This search identifies, among 11 point defects in crystals that contain phosphorus, a crystal whose change in volume per atom equals 1.40 % within 0.09 %, calculating one candidate at a time (GFN1-xTB, tblite 0.8.0). From earlier calculations, the candidates have the following distances to the site's neighbours:

```
candidate    crystal structure                                                                defect  mean distance to neighbours (Å)
Al5As3P2                   R3m                                            Zn-doped, cell of 30 atoms                           2.5383
Al3Ga2As3P2                 Cm                                                              16.7% Si                           2.3422
B3As2P                    Imm2                                            Ge-doped, cell of 30 atoms                           2.0623
Ga4As3P                    R3m  Ge-doped, −0.5% biaxial strain in the (0001) plane, cell of 32 atoms                           2.5371
Ga6SbAs2P3                P3m1                                             S-doped, cell of 36 atoms                           2.5405
Al3Ga4P7                   R3m                                                                25% Si                           2.3392
Ga5As2P3                   R3m                                            Si-doped, cell of 30 atoms                           2.3366
Al2Ga2AsP3                  Pm                       25% Pb, +3.6% biaxial strain in the (100) plane                           2.7089
Al5GaP6                     Pm                                            As-doped, cell of 24 atoms                           2.4508
InP                zinc blende                                            Au-doped, cell of 32 atoms                           2.5347
Al3Ga3As4P2                 Cm                                                              11.1% Hg                           2.6729
```

Earlier results show that point defects in crystals that contain phosphorus with a larger distance to the site's neighbours mostly have a larger change in volume per atom. The selection follows this trend.

1. First, Si-doped Ga5As2P3 is calculated: 0.36 %.
2. This is too low, so a crystal with a larger distance to the site's neighbours follows: Ge-doped Ga4As3P (2.5371 Å), giving 0.59 %.
3. Since the value lies below the target, we turn to Al3Ga3As4P2 with 11.1% Hg, whose distance to the site's neighbours is larger at 2.6729 Å. It gives 1.45 %.

This is the crystal sought, found after three runs.